The question is which of 11 crystals that contain ruthenium has a volume per atom of 16.04 Å³, within 0.10 Å³. The volume per atom was calculated for one candidate at a time, with r2SCAN in VASP. The mean atomic mass is already known for all candidates:

```
candidate,mean atomic mass (u)
NbRuBi (half-Heusler),134.32
NiPdRuSi6 (Imm2),48.30
Al4RuOs (P2_1/c),66.54
Al2RhRu (P2/m),64.49
NbAlRu2 (Heusler),80.51
FeRuSb2O6 (R3),49.64
Al8Pt7Ru (Pm-3m),105.16
Ta2NbRu4W (P4mm),130.37
NiPtRu2Si4 (Pm),71.03
PtRuSiGe (Pmn2_1),99.22
ZrRuSi (P-62m),73.46
```

Among crystals that contain ruthenium, a higher mean atomic mass has generally gone together with a larger volume per atom in earlier results. The selection here is guided accordingly.

The calculation for NiPtRu2Si4, the first candidate, gives 13.51 Å³.

The value is too low. Moving to a higher mean atomic mass, the next candidate was Al8Pt7Ru, with 105.16 u, and it gave 14.20 Å³.

Since the result is below the target, I chose a crystal with a higher mean atomic mass, namely NbRuBi (134.32 u), which gave 20.61 Å³.

Since the result is above the target, I chose a crystal with a lower mean atomic mass, namely Ta2NbRu4W (130.37 u), which gave 15.65 Å³.

After four runs, the search has not found a suitable crystal. The results and the guiding rule place the wanted mean atomic mass between 130.37 u and 134.32 u, yet no candidate left to try lies in that interval. The nearest value came from Ta2NbRu4W, with 15.65 Å³.